One candidate at a time, PBEsol runs in VASP look for a crystal among 14 crystals of space group C2/m with a mean nearest-neighbour distance of 2.4037 Å, within 0.0300 Å.

The table gives the known mean atomic mass for every candidate.

<table>
<tr><th>candidate</th><th>mean atomic mass (u)</th></tr>
<tr><td>Co5Rh</td><td>66.3</td></tr>
<tr><td>NbVO5</td><td>32.0</td></tr>
<tr><td>Y6ScGaN8</td><td>47.5</td></tr>
<tr><td>Li2VNiS4</td><td>31.5</td></tr>
<tr><td>Al6Co5Pd</td><td>46.9</td></tr>
<tr><td>InAg7S4</td><td>83.2</td></tr>
<tr><td>Sr2SiCN4</td><td>33.9</td></tr>
<tr><td>Si5Pb</td><td>57.9</td></tr>
<tr><td>Na2Al3AgO6</td><td>27.6</td></tr>
<tr><td>NbMo3O8</td><td>42.4</td></tr>
<tr><td>Sn6TeSe2S3</td><td>91.2</td></tr>
<tr><td>Al3WMo2O12</td><td>36.0</td></tr>
<tr><td>ScBN2</td><td>20.9</td></tr>
<tr><td>YScAl2N4</td><td>30.5</td></tr>
</table>

The choice is guided by earlier results for crystals of space group C2/m: a higher mean atomic mass has mostly come with a larger mean nearest-neighbour distance.

The search starts with Li2VNiS4, which gives 2.3546 Å. Since the result falls short of the target, the next candidate is chosen with a higher mean atomic mass. This is Sr2SiCN4, with a mean atomic mass of 33.9 u, and its calculation yields 1.6996 Å. The result for Sr2SiCN4 moved away from the target, against the rule of thumb, so mean atomic mass is not all that counts. The search goes on. Since the result falls short of the target, the next candidate is chosen with a higher mean atomic mass. This is InAg7S4, with a mean atomic mass of 83.2 u, and its calculation yields 2.3911 Å. This is the crystal that was wanted, and the search ends.